Among 11 films that contain zirconium, we seek one whose density of states near the Fermi level equals 0.902 states/eV per atom within 0.040 states/eV per atom. The density of states near the Fermi level is computed with PBEsol in the unnamed code, for a single candidate per run. For each candidate, the mean nearest-neighbour distance is known from previous calculations, as listed here.

```
candidate        crystal structure    film  mean nearest-neighbour distance (Å)
ZrHfTiN3(010)                 Imm2   4.4 Å                                2.140
Zr2N(100)                   rutile   8.1 Å                                2.210
ZrTaC2(010)                   C2/m   8.0 Å                                2.173
ZrN(001)                 rock salt  11.4 Å                                2.235
ZrHf(11-20)                WC type   4.8 Å                                2.938
ZrReSi(10-10)                P-62m  18.0 Å                                2.567
CaZrCo4Si4(010)               C2/m   7.6 Å                                2.337
ZrSi(100)                     Pnma   3.5 Å                                2.546
ZrTa2C3(10-10)               P-3m1  11.0 Å                                2.114
Zr2Cu(001)                  I4/mmm  11.0 Å                                2.785
ZrO(10-11)                   P-62m   5.2 Å                                2.091
```

For films that contain zirconium, earlier results indicate that the density of states near the Fermi level is mostly higher when the mean nearest-neighbour distance is larger. The next candidate is chosen with this in mind. We start with ZrTaC2(010) and obtain a density of states near the Fermi level of 0.359 states/eV per atom. Too low. The next candidate should have a larger mean nearest-neighbour distance, so we take ZrSi(100), whose mean nearest-neighbour distance is 2.546 Å. Result: 0.917 states/eV per atom. This crystal is therefore the one we were looking for, and the search ends after two runs.